### Determination of the strain along [1-100] under uniaxial stress at which ZnS (P6_3mc) attains a given band gap

For ZnS (P6_3mc), the band gap depends on the strain along [1-100] under uniaxial stress. The aim is to find the setting that gives 2.032 eV within a tolerance of 0.004 eV, and PBEsol calculations in VASP 6.6.1 are used for this. It is assumed that runs are possible at -3, -2, -1 and 0 % and at no other settings.

First, the calculation is carried out at 0 %. The result is 2.122 eV. A result that is too high was obtained at the extreme setting used first. Hence only the settings on the remaining side need be considered. With −1 %, the value 2.095 eV is found.

If the last two points are joined by a straight line, the target is met at roughly −3.3 %. At −3 %, the nearest setting that can be used, the result is 2.034 eV. The result agrees with the target within the tolerance, so the search is stopped after three runs.